11 films with (100) faces. Looking for a density of states near the Fermi level of 0.492 states/eV per atom (within 0.030 states/eV per atom). One calculation per candidate, LDA in GPAW 26.7.0. The table lists the mean nearest-neighbour distance for each candidate. These values come from earlier calculations.

```
candidate       crystal structure   film  mean nearest-neighbour distance (Å)
Si3Ge2C(100)                I-4m2  7.2 Å                               2.1236
LaGa3Pd(100)                I-4m2  6.3 Å                               2.6044
ZrTiSi3Ge(100)                 C2  8.6 Å                               2.5157
SrSi(100)                    Cmcm  9.4 Å                               2.7830
NbAs2(100)                   C2/m  4.0 Å                               2.5230
NaZn2Ga2(100)              I4/mmm  7.9 Å                               2.5844
MoSiGe(100)                Pmn2_1  8.4 Å                               2.4939
TaMnGe4(100)                 C2/m  4.1 Å                               2.5651
Nb2W2Mo(100)                 C2/m  6.5 Å                               2.5876
Pt2SiGe(100)               Pmn2_1  7.2 Å                               2.3896
WMo(100)                     Cmmm  9.4 Å                               2.6200
```

Earlier results on films with (100) faces: mean nearest-neighbour distance and density of states near the Fermi level mostly rise together. A larger mean nearest-neighbour distance usually means a higher density of states near the Fermi level. This guides which candidate to try.

First calculation, WMo(100): 0.989 states/eV per atom. Over target, so smaller mean nearest-neighbour distance next. Candidate Pt2SiGe(100), mean nearest-neighbour distance 2.3896 Å. Result: 0.393 states/eV per atom. Linear estimate for mean nearest-neighbour distance: 2.4279 Å. MoSiGe(100) is closest among those left, with 2.4939 Å. Value 0.345 states/eV per atom. MoSiGe(100) does not follow the rule. Other factors besides mean nearest-neighbour distance matter. Going on. Under target, so larger mean nearest-neighbour distance next. Candidate NaZn2Ga2(100), mean nearest-neighbour distance 2.5844 Å. Result: 0.490 states/eV per atom. That matches the target of 0.492 states/eV per atom. This is the crystal we looked for.